The problem is to find the pressure at which the density of SiGeSn2 (R3m) reaches 4.90 g/cm³, within 0.01 g/cm³. Calculations with PBEsol in CP2K are used to answer it. The admissible settings for a run are 0, 0.5, 1 and 1.5 GPa. No other values can be treated.

A first calculation at 1.5 GPa gives a value of 4.99 g/cm³. We know from physics that pressure raises the density. With the present value too high, the appropriate next setting is 1 GPa, and the calculation there gives 4.94 g/cm³. From a linear estimate based on the last two runs, the target should be reached at about 0.60 GPa. The run at 0.5 GPa, the nearest possible setting, gives 4.90 g/cm³. The result therefore meets the target within the tolerance. In total, three runs were needed.